**Worked example: the pressure at which ZrHfTi2O8 (Pmm2) reaches a given lattice parameter a**

For ZrHfTi2O8 (Pmm2) we seek the pressure that brings its lattice parameter a to 3.4624 Å, allowing a tolerance of 0.0010 Å. The calculations are run with MACE-MPA-0+D3(BJ) in MACE 0.3.16. Runs are available at 0, 2.5, 5 and 7.5 GPa only, so the answer must be sought among these settings.

At 0 GPa the calculation gives 3.4795 Å. It is known that pressure usually shortens the lattice parameters. With the present result too high, that points us towards 2.5 GPa, and the calculation there gives 3.4724 Å. Drawing a straight line through the two most recent results, we expect the target near 6.0 GPa. We therefore run at 5 GPa, the closest setting to hand, and obtain 3.4629 Å. We are within the tolerance, so the search is complete.